The aim of this series of runs is to find the share of Nb replaced by In at which the mean nearest-neighbour distance of Nb (bcc) reaches 2.91 Å, within 0.01 Å. Each run is a PBEsol calculation in Quantum ESPRESSO 7.5. The settings available for runs are 0, 25, 50, 75 and 100 %, and each run uses exactly one of them.

Starting at 25 %, the value obtained is 2.87 Å.

Because the value falls short of the target and the right direction cannot be told from a single run, a second run is placed at 75 %, with the result 3.04 Å.

With the target enclosed by the runs at 25 % and 75 %, the search continues at 50 %, a setting between them, where the result is 2.90 Å.

That result lies close enough to the target of 2.91 Å, and no further runs were needed.

If the runs are interpolated, exactly 2.91 Å is expected at about 51.8 %.